This search looks for the biaxial strain in the (0001) plane that brings the density of HfTe2 (CdI2 type) to 8.42 g/cm³ within 0.02 g/cm³. All runs use rev-vdW-DF2 in Quantum ESPRESSO 7.5. Runs are possible only at the following settings: -3.6, -2.4, -1.2 and 0 %.

The first run, at 0 %, gives 8.04 g/cm³. At present the value is too low. Physics tells us that stretching a crystal usually lowers its density, so -2.4 % comes next. Its result is 8.30 g/cm³. A straight line through the last two runs reaches the target at about -3.5 %. The nearest available setting is -3.6 %, which gives 8.42 g/cm³. Here the result falls within the tolerance around the target 8.42 g/cm³, and the search ends.

Listed here, in the order they were made, are all the runs covered in this report.

```
strain (%)  density (g/cm³)
0                      8.04
-2.4                   8.30
-3.6                   8.42
```